## Al4SbAs2P (Pmm2): volume per atom against strain along [001] under uniaxial stress

Aim: find the strain along [001] under uniaxial stress at which Al4SbAs2P (Pmm2) has a volume per atom of 24.044 Å³, within 0.006 Å³, using MACE-MPA-0 in MACE. Settings are limited to -1, -0.5, 0, +0.5 and +1 %.

The search starts at 0 %, which gives 23.988 Å³. The current result is too low. This points to +1 %, because stretching a crystal usually gives it more volume, and the run at +1 % gives 24.047 Å³. This meets the target of 24.044 Å³ within tolerance, and no further runs are needed.